## Finding a crystal with a set density of states near the Fermi level among crystals of three elements

Among 11 crystals of three elements, we look for one with a density of states near the Fermi level of 0.448 states/eV per atom, within 0.020 states/eV per atom. The density of states near the Fermi level is calculated with MS2 in VASP for one candidate after another. Before these calculations, the structures were relaxed with a different method, PBE+D3(BJ).

For every candidate the mean atomic mass is known beforehand, and we list it below.

| candidate | mean atomic mass (u) |
|---|---|
| AlAuH4 (Cmmm) | 38.00 |
| GaAuH4 (Cmmm) | 45.12 |
| ScAuH4 (Cmmm) | 40.99 |
| VBiSe4 (P-6m2) | 95.97 |
| NbMoS4 (P-6m2) | 52.85 |
| NbPtS4 (C2/m) | 69.37 |
| VSbSe4 (P-6m2) | 81.43 |
| TiMoS4 (P2/m) | 45.34 |
| InAuH4 (Cmmm) | 52.64 |
| NiPdTe4 (P2/m) | 112.59 |
| NbSbS4 (P-6m2) | 57.15 |

We let earlier results for crystals of three elements guide the choice. In those, a higher mean atomic mass mostly came with a higher density of states near the Fermi level. First we calculate InAuH4 and find 0.070 states/eV per atom. Too low, then, and so the next candidate should have a higher mean atomic mass. We take VBiSe4 (95.97 u) and find 0.448 states/eV per atom. That is close enough to the target of 0.448 states/eV per atom, so this crystal is our answer.